The question is which share of Al replaced by Ga brings the lattice parameter a of AlN (rock salt) to 4.24 Å, within 0.01 Å. Calculations with MS2 in GPAW answer it. The set of possible settings is limited to 0, 25, 50, 75 and 100 %.

Starting at 75 % yields 4.20 Å.

The value is too low, and one run gives no direction. So the next run is at 25 %. It gives 4.10 Å.

The linear estimate from the last two runs is about 95 %. The closest setting on offer is 100 %. The result is 4.24 Å.

This matches the target within the tolerance. The search ends here.